This search covers 11 films that contain platinum. The target is a net spin moment per atom of 0.58 μB, within 0.06 μB. PBEsol calculations in VASP 6.6.1 are run for one candidate at a time. Earlier calculations give the density of states near the Fermi level for every candidate. The following table lists them.

| candidate | crystal structure | film | DOS within 0.2 eV of the Fermi level (states/eV per atom) |
|---|---|---|---|
| Co3PdPt2O6(010) | C2/m | 4.2 Å | 0.90 |
| Ni6Pt(11-20) | R-3m | 6.4 Å | 1.75 |
| Fe3Pt(111) | – | 8 Å, Pt at the surface | 1.21 |
| Ni3PdPt(100) | – | 7 Å, Pt at the surface | 1.76 |
| Co3Ni3Pd2Pt(11-20) | – | 8 Å, Pt at the surface | 1.28 |
| FePt2Ru(110) | – | 8 Å, Ru at the surface | 1.47 |
| CoNiPdPt(110) | P4mm | 3.8 Å | 1.56 |
| Fe9Pt5Ru6(111) | – | 11 Å, Ru at the surface | 1.36 |
| Ni2Pt(001) | P2/m | 6.3 Å | 1.72 |
| MnPt(101) | P4/mmm | 8.9 Å | 0.58 |
| FeCo2Pt(110) | – | 8 Å, Pt at the surface | 1.11 |

Earlier results for films that contain platinum show that those with a higher density of states near the Fermi level mostly have a smaller net spin moment per atom. This trend guides the choice of candidates.

The search begins with Fe3Pt(111), which gives a net spin moment per atom of 2.14 μB. The result exceeds the target. So we choose Ni3PdPt(100), whose density of states near the Fermi level is higher at 1.76 states/eV per atom. Its result is 0.58 μB. The tolerance is met by this crystal. The search took two runs in total.